At which biaxial strain in the (001) plane does the volume per atom of Al3NiRu2 (Cmmm) reach 12.59 Å³, within 0.02 Å³? This is answered by calculations with PBEsol in Quantum ESPRESSO. Calculations are available only at the following settings: -1.5, -0.75, 0, +0.75 and +1.5 %.

We begin at 0 %, which yields 12.72 Å³.

The present result is too high, and stretching a crystal usually gives it more volume. This points to -0.75 % as the next setting. There the value comes out at 12.60 Å³. That is within the tolerance, and no further run is needed.